### Search for the share of Zn replaced by Hg that gives ZnSe (wurtzite) a target lattice parameter a

For ZnSe (wurtzite), the share of Zn replaced by Hg is varied until the lattice parameter a equals 4.0030 Å within 0.0100 Å. All runs use Stillinger-Weber in LAMMPS. Runs are restricted to the settings 0, 25, 50, 75 and 100 %.

A first run at 100 % gives 4.3023 Å. An extreme setting was used first and produced a result above the target. Only one side of the range is left to search. 50 % gave 4.1389 Å.

The last two runs, joined by a straight line, point to about 8 %. At 0 %, the nearest available, 4.0086 Å is obtained. The target of 4.0030 Å is met within the tolerance. The search is complete after three runs.